Among 12 films that contain tungsten, one with an ionisation energy of 5.1 eV within 0.2 eV is the goal. We compute the ionisation energy candidate by candidate with PBE in CP2K. The following table reports the band gap of each candidate as known from earlier calculations.

| candidate | crystal structure | film | band gap (eV) |
|---|---|---|---|
| ZrWN2O2(010) | Pc | 10.2 Å | 2.129 |
| Hf3W2O10(001) | – | 8 Å, W at the surface | 0.394 |
| WO3(100) | P4/ncc | 8.0 Å | 1.811 |
| Sr2MgWO6(100) | I4/m | 11.3 Å | 2.068 |
| HgWTeO6(100) | P-42_1m | 5.3 Å | 2.971 |
| Li4WO4(101) | I4/m | 5.9 Å | 1.356 |
| ZnWO4(001) | P2/c | 5.0 Å | 3.882 |
| CaWO4(001) | I4_1/a | 8.6 Å | 4.107 |
| Ag4WO4(110) | I4/mmm | 9.9 Å | 0.904 |
| TiWO4(001) | P2/c | 9.8 Å | 0.433 |
| Sr2ZnWO6(010) | P2_1/c | 8.4 Å | 2.417 |
| HfWO4(100) | P2_1 | 9.9 Å | 0.299 |

Earlier results for films that contain tungsten show that those with a larger band gap mostly have a higher ionisation energy, and this guides the choice of the next candidate.

First in line is ZnWO4(001), with a calculated ionisation energy of 7.8 eV. Too high, so we pick a crystal with a smaller band gap. The choice is WO3(100), at 1.811 eV, which gives 8.5 eV. The calculation for WO3(100) departs from the target instead of approaching it. Other factors besides the band gap clearly play a part, and the search proceeds. To bring the result down, the next candidate is HfWO4(100), whose band gap of 0.299 eV is smaller. It gives 4.6 eV. The linear estimate from the two latest results points to a band gap near 0.493 eV. The closest remaining candidate is TiWO4(001), at 0.433 eV, which yields 5.2 eV. With this result, the search has found the crystal it looks for.